### Screening crystals of space group P-6 that contain germanium for a target Debye temperature

Using UPET with PET-OMat-S, the workflow calculates the Debye temperature of 14 crystals of space group P-6 that contain germanium one by one until it finds a value of 368 K, within 9 K.

Each candidate's mean atomic mass is already known and serves as a guide. The values are listed below.

```
candidate    mean atomic mass (u)
Pd6SiGe2                     90.2
Co6SiGe2                     58.5
Ni6SiGe2                     58.4
Hf3Co3SiGe2                  98.4
Ti2Co2SiGe                   52.4
Ti3Co3SiGe2                  54.9
Zr3Co3SiGe2                  69.3
Ti3Co3Si2Ge                  49.9
CaMgGeSe3                    62.3
Hf3Ge3N8                     61.8
Hf3Co3Si2Ge                  93.5
Fe6SiGeSn                    61.6
Nb3Co3Si2Ge                  64.9
Ta3Co3SiGe2                  99.2
```

For crystals of space group P-6 that contain germanium, a higher mean atomic mass has mostly been found together with a lower Debye temperature in earlier results. The search uses this to decide which candidate to calculate next.

The search starts with Hf3Co3Si2Ge, and the calculation gives 389 K.

This is too high, so the next candidate should have a higher mean atomic mass. The choice is Hf3Co3SiGe2, whose mean atomic mass is 98.4 u, and it gives 362 K.

This crystal satisfies the target within the tolerance, which ends the search after two runs.